Search over pressure for a target mean nearest-neighbour distance in Co2NiIr (P4/mmm)

This section follows a search for the pressure that brings the mean nearest-neighbour distance of Co2NiIr (P4/mmm) to 2.477 Å, with a tolerance of 0.003 Å, based on PBE runs in Quantum ESPRESSO 7.5. Runs are available at 0, 4, 8, 12 and 16 GPa and at no other settings, which means the setting in question can only be one of these.

The search begins at 0 GPa, where the result is 2.523 Å. It is known that pressure usually brings the atoms closer together. With the current value too high, this pointed the search toward 4 GPa, and the run there gave 2.506 Å.

From a straight line through the last two runs, the target should be reached at about 10.8 GPa. The next run is therefore made at 12 GPa, the nearest setting available, and gives 2.478 Å. That is close enough to 2.477 Å to fall within the tolerance, and no further runs were needed.